From a set of 8 point defects in crystals that contain antimony, a crystal with a defect formation energy of 4.11 eV, within 0.10 eV, is to be found. For this, rev-vdW-DF2 calculations in VASP are carried out on one candidate after another. The maximum shift of a host atom of each candidate is known from earlier calculations and is listed below.

```
candidate    crystal structure                                             defect  max. shift of a host atom (Å)
Bi2Sb2Te3S3                R3m         Bi vacancy (next to 6 S), cell of 29 atoms                           0.89
GaBSbN                     R3m                        B vacancy, cell of 27 atoms                           0.19
Ge2Sb2Te5                P-3m1                Ge-on-Sb antisite, cell of 36 atoms                           0.20
GeSb2Te2Se2                R3m        Te vacancy (next to 6 Sb), cell of 27 atoms                           0.30
SnBiSbSe4                  R3m                       Sn vacancy, cell of 27 atoms                           0.15
BSbN2                     P3m1                   N interstitial, cell of 33 atoms                           1.38
SbS                      P-3m1   S-on-Sb antisite (site 3 of 3), cell of 36 atoms                           0.10
Sb4Te2Se3S                  Cm  Se-on-Te antisite (site 2 of 2), cell of 30 atoms                           0.04
```

For point defects in crystals that contain antimony, the defect formation energy is mostly higher where the maximum shift of a host atom is larger, according to earlier results. This relation informs the selection.

The first calculation concerns the Se-on-Te antisite in Sb4Te2Se3S. Its defect formation energy comes out at -0.18 eV. As the value is too low, a candidate with a larger maximum shift of a host atom is selected, namely the N interstitial in BSbN2, with 1.38 Å. Its result is 4.17 eV. This lies within the tolerance, and the crystal is accordingly the one being looked for.